### Finding the biaxial strain in the (0001) plane that gives AlBAs2 (R3m) the wanted mean nearest-neighbour distance

This entry searches for the biaxial strain in the (0001) plane at which the mean nearest-neighbour distance of AlBAs2 (R3m) is 2.1749 Å, allowing 0.0009 Å. PBEsol calculations in Quantum ESPRESSO supply the values. For reference, the settings that can be run are -2.25, -1.5, -0.75 and 0 %. Values in between cannot be computed directly.

The first run, at 0 %, gives 2.1804 Å.

The value so far is too high. Since stretching a crystal usually moves its atoms apart, the next run moves to -1.5 %, which gives 2.1688 Å.

Linearly, the last two runs point to about -0.71 %. The run at -0.75 %, as close as the settings allow, gives 2.1746 Å.

With this result inside the tolerance, the search is complete after three runs.